PBE calculations in GPAW are used to find the share of Ba replaced by Sr that gives Ba2NaLiH6 (Fm-3m) a lattice parameter c of 8.2430 Å. A result within 0.0200 Å counts as a match. Calculations can be run at 0, 25, 50, 75 and 100 % and at no other settings.

The first run, at 50 %, gives 8.0811 Å. Too low. A single run cannot show the direction, so 0 % is tried next. It gives 8.2457 Å. That is within the allowed distance from 8.2430 Å. The search is complete.